Tuning the volume per atom of TlBiS2 (R-3m) by uniaxial strain along x

This section asks which uniaxial strain along x gives TlBiS2 (R-3m) a volume per atom of 28.70 Å³, within 0.04 Å³, and answers it with PBE calculations in the unnamed code. Calculations can be done at 0, +0.6, +1.2, +1.8, +2.4 and +3 % and at no other setting.

The first value, obtained at +2.4 %, is 28.52 Å³.

It is known that stretching a crystal usually gives it more volume. With the current value too low, the search continues at +3 %, which yields 28.69 Å³.

This is within the tolerance, and the search ends.